For RbCl (rock salt) we search for the share of Rb replaced by Cs that gives a transverse speed of sound of 1.47 km/s within 0.02 km/s. Each run is a PBEsol calculation in VASP. Calculations can be done at 0, 25, 50, 75 and 100 %, and at no other setting.

The first run, at 50 %, gives 1.53 km/s. That is too high, and a single run does not tell us which way to go, so we make a second run at 75 %. It gives 1.47 km/s. That is close enough to 1.47 km/s to count, so the search ends after two runs.